A search among crystals of space group P-4m2 that contain oxygen for a chosen maximum atomic spin moment

The question was which of 8 crystals of space group P-4m2 that contain oxygen has a maximum atomic spin moment of 1.00 μB, within 0.10 μB. The maximum atomic spin moment had to be calculated with r2SCAN in VASP for one candidate at a time. The following table gives the mean nearest-neighbour distance of the candidates, taken from earlier calculations.

| candidate | mean nearest-neighbour distance (Å) |
|---|---|
| HfVW2O8 | 1.971 |
| HfVMo2O8 | 1.972 |
| Mn3PtO | 2.185 |
| Hf3VO8 | 2.013 |
| HfVO4 | 1.969 |
| Gd2O3 | 2.302 |
| HfTi2VO8 | 1.953 |
| TaVO4 | 1.989 |

For crystals of space group P-4m2 that contain oxygen, earlier results indicate that the maximum atomic spin moment is mostly larger where the mean nearest-neighbour distance is larger. The choice of candidates followed this.

The first candidate was HfVW2O8, for which the maximum atomic spin moment came out as 1.87 μB.

This value is too high. A smaller mean nearest-neighbour distance was called for, so I chose HfTi2VO8, at 1.953 Å, which gave 1.04 μB.

This crystal is therefore the one sought, found after two runs.